# Finding the biaxial strain in the (010) plane that gives Ti2W2Si3Ge (Pmm2) a chosen in-plane stress

The aim is to find the biaxial strain in the (010) plane at which Ti2W2Si3Ge (Pmm2) has an in-plane stress of 4.37 GPa, within 0.50 GPa. The runs were made with PBEsol in VASP. Only the settings -2, -1, +1 and +2 % are available for runs.

At -2 %, the first run yields -6.23 GPa. Here the value is too low, and more stretching needs more tensile stress. This points to -1 % as the next setting, which yields -2.86 GPa. Drawing a straight line through the two latest points puts the target at roughly +1.1 %. At +1 %, the nearest available setting, the result is 2.45 GPa. A linear estimate from the last two results places the target near +1.7 %, so the next run is at +2 %, the closest setting. It gives 4.51 GPa. The target, 4.37 GPa, is reached within the tolerance, so the search ends.

The table below lists every run described above, in the order in which it was made.

```
strain (%),in-plane stress (GPa)
-2,-6.23
-1,-2.86
1,2.45
2,4.51
```